Screening of films with (110) faces that contain carbon for work function

Which of 15 films with (110) faces that contain carbon has a work function of 4.9 eV, within 0.1 eV? The work function is calculated for one candidate at a time with PBE in Quantum ESPRESSO 7.5. For each candidate, the mean nearest-neighbour distance from earlier calculations is as follows.

| candidate | crystal structure | film | mean nearest-neighbour distance (Å) |
|---|---|---|---|
| ZrC(110) | rock salt | 8.3 Å | 2.2705 |
| ScBeBC2(110) | – | 9 Å, Be at the surface | 1.6870 |
| Fe3C2(110) | I4/mmm | 4.0 Å | 1.8922 |
| Hf2Ta3C5(110) | I4/mmm | 6.8 Å | 2.1971 |
| Nb6C5(110) | C2/m | 13.6 Å | 2.1094 |
| HfNbCN(110) | P4/mmm | 6.7 Å | 2.1916 |
| Ti4CN3(110) | P4/mmm | 4.3 Å | 2.0593 |
| ScGaBC2(110) | – | 9 Å, Ga at the surface | 1.7541 |
| Zr2GaInC2N2(110) | – | 9 Å, Ga at the surface | 2.1645 |
| Sc2BC2(110) | – | 9 Å, Sc at the surface | 1.7741 |
| Zr2HfCN2(110) | I4mm | 6.9 Å | 2.2327 |
| TiC(110) | rock salt | 7.7 Å | 2.1123 |
| ZrHfCN(110) | P4/mmm | 4.6 Å | 2.2301 |
| Hf5CN4(110) | I4/m | 5.1 Å | 2.1485 |
| NbC(110) | zinc blende | 3.4 Å | 2.0131 |

The choice is guided by earlier results for films with (110) faces that contain carbon, in which the work function is mostly smaller where the mean nearest-neighbour distance is larger.

1. ZrC(110) is taken first and gives 3.5 eV.
2. Since the value is too low, NbC(110) follows, with its smaller mean nearest-neighbour distance of 2.0131 Å. The result is 4.2 eV.
3. From the last two results, a linear estimate gives a mean nearest-neighbour distance of about 1.7557 Å. The closest candidate left is ScGaBC2(110) (1.7541 Å), which gives 4.9 eV.

The search ends here, as this crystal fulfils the requirement.